Calculations with r2SCAN in VASP 6.6.1 determine the share of Co replaced by Hf at which the maximum atomic spin moment of Co (fcc) comes to 2.017 μB, within 0.006 μB. Runs are available only at 0, 3.7, 6.25 and 12.5 %.

The first run, at 0 %, gives 1.891 μB. With the extreme setting, the first result was too low. The search therefore continued on the one remaining side with 6.25 %, which gave 1.986 μB. Continuing in the same direction, the next run at 12.5 % gives 2.016 μB. The value is close enough to the target, so no further run is needed. The search took three runs.